**How we set the gap between filled and empty levels of Si2N2O (Cmc2_1) by changing the share of Si replaced by Ru**

We used the unnamed code with PBEsol to work out which share of Si replaced by Ru gave Si2N2O (Cmc2_1) a gap between filled and empty levels of 3.05 eV, allowing 0.80 eV either way. Only the settings 0, 6.25, 12.5 and 25 % are admissible for the calculations.

We started at 25 % and got 0.73 eV. That first run, at the outermost setting, gave a value that was too low. Nothing lay past it, so we went the other way to 6.25 %, and the result was 1.13 eV. We were moving the right way without getting there yet, so we pushed on to 0 % and got 4.94 eV. We ran out of settings without a match. The neighbouring settings 0 % and 6.25 % bracketed 3.05 eV, yet both results missed the tolerance. Of the two, 0 % came closest, at 4.94 eV. Drawing a straight line between them put the target at roughly 3.1 %.

The table below lists every run described above, in the order they were made.

```
share replaced (%),gap between filled and empty levels (eV)
25,0.73
6.25,1.13
0,4.94
```